Finding the thickness of a film with (001) faces at which BaI2 (Pnma) reaches a target ionisation energy

The task is to find the thickness of a film with (001) faces at which BaI2 (Pnma) has an ionisation energy of 6.73 eV, to within 0.04 eV. Each run uses PBE in VASP. Runs can only be done at 5.4, 10.8, 16.3 and 21.7 Å. Nothing in between is available.

We start at 10.8 Å and obtain 6.63 eV. This is too low, and a single run does not show which way to go. A second run at 16.3 Å gives 5.95 eV.

Since the last step led away from the target, we go to the other side, to 5.4 Å, and obtain 6.72 eV. This lies within the tolerance, and the search ends.